Determination of the biaxial strain in the (001) plane at which MnIr (P4/mmm) attains a prescribed maximum instantaneous d-shell moment

For MnIr (P4/mmm), the biaxial strain in the (001) plane is sought at which the maximum instantaneous d-shell moment equals 2.63 μB within a tolerance of 0.01 μB. The calculations are done with PBEsol+DMFT in w2dynamics 1.1.5 on the bands of Quantum ESPRESSO 7.5. Before these calculations, the structures were relaxed with PBEsol. DMFT describes the paramagnet at 600 K. The settings for which runs can be made are limited to 0, +0.5, +1 and +1.5 %. Values between or beyond these cannot be calculated.

The search begins at +1.5 %, where the result is 2.86 μB.

The first run, at the extreme setting, gave a value that was too high, which leaves only one direction open. The run at +1 % comes next and yields 2.77 μB.

A linear estimate from the last two results places the target at about +0.22 %. The closest setting available, 0 %, gives 2.63 μB.

This lies within the tolerance of the target value, and no further runs are needed.